Calculations with PBE+D3(BJ) in Quantum ESPRESSO are used to determine the number of layers at which the band gap of Ge2CO2 (I-4m2) equals 1.52 eV, within 0.01 eV. It is assumed that runs are possible at 1, 2, 3 and 5 layers and at no other settings.

A first run is made at 2 layers, and a value of 1.61 eV is obtained. This is too high, and from a single run the direction of the next step cannot be known. A second run is therefore made at 5 layers, giving 1.52 eV. This value is accepted, as it lies within the tolerance of the target.